Candidates: 15 crystals of space group Imm2. Target transverse speed of sound: 3.31 km/s, within 0.08 km/s. Method: PET-OMAD-S in UPET, one candidate at a time.

The mean nearest-neighbour distance of every candidate is known from earlier calculations. It is listed below.

<table>
<tr><th>candidate</th><th>mean nearest-neighbour distance (Å)</th></tr>
<tr><td>B3SbAs2</td><td>2.095</td></tr>
<tr><td>In3SbAs2</td><td>2.666</td></tr>
<tr><td>Ga5SbAs4</td><td>2.469</td></tr>
<tr><td>Al2In3Sb3P2</td><td>2.597</td></tr>
<tr><td>TaNbC2</td><td>2.254</td></tr>
<tr><td>Nb2AsP</td><td>2.540</td></tr>
<tr><td>Al3SbAs2</td><td>2.491</td></tr>
<tr><td>TiVW2N2</td><td>2.026</td></tr>
<tr><td>Cd5TeSe2S2</td><td>2.584</td></tr>
<tr><td>Zn3Hg2SeS4</td><td>2.385</td></tr>
<tr><td>Ti3VCN</td><td>2.015</td></tr>
<tr><td>Ga3As2P</td><td>2.387</td></tr>
<tr><td>AlInBSb3</td><td>2.528</td></tr>
<tr><td>Zn5TeSe4</td><td>2.457</td></tr>
<tr><td>Ga3SbAs2</td><td>2.482</td></tr>
</table>

The choice is guided by earlier results for crystals of space group Imm2. There, a larger mean nearest-neighbour distance usually means a lower transverse speed of sound. The opening candidate, Ga3As2P, yields 2.81 km/s. The result is too low. Next is TaNbC2, with a smaller mean nearest-neighbour distance (2.254 Å). It gives 3.29 km/s. This is the crystal sought. The search ends.